Finding a crystal with a chosen ionisation energy among films that contain zinc

Consider 12 films that contain zinc. Using PBE in the unnamed plane-wave code, we calculate the ionisation energy candidate by candidate until one reaches 6.017 eV within 0.070 eV.

From earlier calculations we have the band gap for each candidate. These values are shown below.

| candidate | crystal structure | film | band gap (eV) |
|---|---|---|---|
| InGaZnO4(11-20) | R3m | 8.4 Å | 1.3 |
| MgZnO2(11-20) | P3m1 | 9.9 Å | 2.1 |
| ZnO(10-10) | wurtzite | 14.2 Å | 0.8 |
| ZnCdSb4(110) | F222 | 4.6 Å | 0.3 |
| ZnHgO2(11-20) | P3m1 | 3.4 Å | 1.9 |
| ZnCd2Se2S(100) | I-4m2 | 6.3 Å | 1.6 |
| Mg2ZnHgO4(010) | Amm2 | 12.0 Å | 0.5 |
| LiZnP(110) | half-Heusler | 6.1 Å | 0.8 |
| ZnGeP2(110) | I-42d | 9.7 Å | 0.8 |
| ZnSnN2(100) | Pca2_1 | 8.9 Å | 0.2 |
| MgZn2O3(010) | – | 15 Å, Zn at the surface | 1.6 |
| Mg2ZnSi3N6(010) | Cm | 9.2 Å | 1.4 |

Earlier results for films that contain zinc show that those with a larger band gap mostly have a higher ionisation energy, and we use this to guide the choice among the candidates.

For Mg2ZnHgO4(010), our first candidate, the result is 5.530 eV. The value lies below the target, so the next candidate should have a larger band gap. We take ZnO(10-10), with 0.8 eV, and obtain 5.794 eV. If the last two results are joined by a straight line, the target falls at a band gap of about 1.1 eV. The remaining candidate closest to this is InGaZnO4(11-20), with 1.3 eV, and we find 6.080 eV. This crystal is therefore the one we were looking for.